# Crystals of space group P3m1 that contain selenium selected by their band gap

Among 14 crystals of space group P3m1 that contain selenium, we search for one whose band gap equals 1.05 eV to within 0.03 eV. Each candidate is calculated in turn with HSE06@PBE in GPAW. The structures used here had previously been relaxed with PBE+D3(BJ).

The table below lists the mean atomic mass of each candidate, which is already known.

```
candidate	mean atomic mass (u)
PtSn2SeS5	75
W3MoSe4S4	91
Zr5SeS9	55
Mo4SeS7	57
Al6Ga2Te2Se3S3	56
W2Mo2TeSe6S	99
Al8Se7S	50
W2Mo2Te3Se5	111
Mo3SnSe3S5	67
W4TeSe7	118
Mo2Te2SeS	93
W4SeS7	87
W2Mo2TeSe7	103
Zr2HfSeS5	67
```

Earlier results give a useful pointer here: among crystals of space group P3m1 that contain selenium, those with a higher mean atomic mass tend, in most cases, to have a smaller band gap.

For Zr2HfSeS5, the first candidate, the calculated band gap is 1.19 eV. As the value is too high, the next candidate should have a higher mean atomic mass. For W4SeS7, with 87 u, the calculation gives 1.21 eV. For W4SeS7, the value moved the wrong way despite its mean atomic mass, which shows that other factors play a part. The search goes on. As the value is too high, the next candidate should have a higher mean atomic mass. For W2Mo2TeSe7, with 103 u, the calculation gives 1.04 eV. That crystal meets the target within the tolerance, so the search concludes here, having taken three runs.